### ZnCuSe2 (R3m): biaxial strain in the (0001) plane needed for a given mean nearest-neighbour distance

Target: mean nearest-neighbour distance of 2.4143 Å for ZnCuSe2 (R3m), within 0.0020 Å. Setting to vary: biaxial strain in the (0001) plane. Calculations with PBE in VASP 6.6.1. We can compute at -2, -1, 0, +1 and +2 % and at no other settings.

First calculation at 0 % gives 2.4239 Å. Value too high at this point. Stretching a crystal usually moves its atoms apart, so we try -2 % next. The run gives 2.4066 Å. By a straight line through the last two points, the target lies at about -1.1 %. The run at -1 %, the closest setting available, gives 2.4149 Å. This is within the tolerance of the target. The search ends.